Among 11 films with (110) faces, I looked for one with an electron affinity of 5.370 eV within 0.100 eV, calculating the electron affinity with PBE+D3(BJ) in Quantum ESPRESSO for one candidate at a time. I took the crystal structures from earlier relaxations performed with PBE. The band gap of every candidate is known from earlier calculations and is given in the following table.

| candidate | crystal structure | film | band gap (eV) |
|---|---|---|---|
| SnO2(110) | I-42d | 10.3 Å | 1.7 |
| K4Na2Te3(110) | – | 8 Å, K at the surface | 1.8 |
| CdO(110) | zinc blende | 14.6 Å | 0.4 |
| CsI(110) | CsCl type | 16.5 Å | 3.3 |
| Na2Li4Te3(110) | – | 8 Å, Li at the surface | 2.1 |
| Mg2SO(110) | P4/mmm | 19.4 Å | 3.1 |
| Na2Te(110) | – | 8 Å, Na at the surface | 1.8 |
| Sn2H(110) | – | 9 Å, H-capped, H at the surface | 0.3 |
| SiC(110) | zinc blende | 9.3 Å, H-capped | 2.0 |
| Na2Ag4Te3(110) | – | 8 Å, Ag at the surface | 0.3 |
| MgO(110) | rock salt | 9.0 Å | 2.0 |

For films with (110) faces, previous results indicate that the electron affinity is mostly smaller when the band gap is larger. This guided my selection.

1. I began with CsI(110) and found an electron affinity of 1.599 eV.
2. Since the result is below the target, the next candidate was CdO(110), with a smaller band gap of 0.4 eV. This gave 5.305 eV.

With 5.305 eV, CdO(110) lies within the tolerance of the target. The search took two runs.